## Worked exercise: screening crystals of space group P3m1 that contain carbon for a given formation energy

The target was a formation energy of 0.468 eV/atom, with a tolerance of 0.070 eV/atom, and the candidates were 11 crystals of space group P3m1 that contain carbon. Each run used PBEsol in CP2K 2026.2 and covered a single candidate. Each candidate's volume per atom had been calculated earlier. The values were as follows.

| candidate | volume per atom (Å³) |
|---|---|
| Hf2MoCN2 | 11.1 |
| ZrGeC2 | 14.3 |
| ZrMoCN | 11.5 |
| SiC3 | 8.1 |
| Ti2MoCN2 | 9.7 |
| ZrSi2C3 | 12.2 |
| Zr2MoCN2 | 11.5 |
| Si2Ge3C | 18.5 |
| ZrSiSnC | 19.2 |
| HfAl2W3C2 | 13.7 |
| Ge3C | 17.6 |

For crystals of space group P3m1 that contain carbon, earlier results indicated that a larger volume per atom mostly went with a higher formation energy. We used this to choose among the candidates.

The first candidate was Zr2MoCN2, whose formation energy came out as −1.240 eV/atom.

The last value fell short of the target, so ZrSiSnC, with its larger volume per atom of 19.2 Å³, was calculated next, giving 0.642 eV/atom.

According to a straight line through the two latest points, the target corresponded to a volume per atom near 18.5 Å³. We chose Si2Ge3C, whose volume per atom of 18.5 Å³ came closest, and obtained 0.429 eV/atom.

This crystal met the target within the tolerance, and the search ended after three runs.